## Screening crystals that contain zirconium by formation energy

Our search covers 13 crystals that contain zirconium. The target is a formation energy of 0.327 eV/atom with a tolerance of 0.070 eV/atom. Each step is one calculation with r2SCAN+SOC in the unnamed plane-wave code. We start from values found in earlier calculations. The following table gives the mean nearest-neighbour distance for each candidate.

| candidate | structure | mean nearest-neighbour distance (Å) |
|---|---|---|
| Zr2N | CdI2 type | 2.281 |
| Zr4Ti4ZnAg3 | I4mm | 2.837 |
| ZrTi3N4 | Cmmm | 2.141 |
| Zr3MoSi2 | Fmm2 | 2.692 |
| Zr2WSi2 | P4/mbm | 2.562 |
| Zr4SiGe7 | Cm | 2.667 |
| Zr2TaWN2 | P4mm | 2.246 |
| ZrZn4As2P2 | P4/mmm | 2.467 |
| ZrTi3N4 | I4/mmm | 2.142 |
| ZrHf3N4 | I4/mmm | 2.255 |
| ZrTiW2N2 | Amm2 | 2.049 |
| Zr3TaC4 | Cmmm | 2.294 |
| ZrTaCu2 | P-6m2 | 2.779 |

Earlier results for crystals that contain zirconium show that those with a larger mean nearest-neighbour distance mostly have a higher formation energy. We use this to guide the choice.

1. Our first calculation is for Zr2N. The formation energy is −1.349 eV/atom.
2. Too low. To bring the value up, we move to a larger mean nearest-neighbour distance. The next candidate is ZrTaCu2 with 2.779 Å, and it gives 0.284 eV/atom.

This crystal meets the target of 0.327 eV/atom. The search took two runs.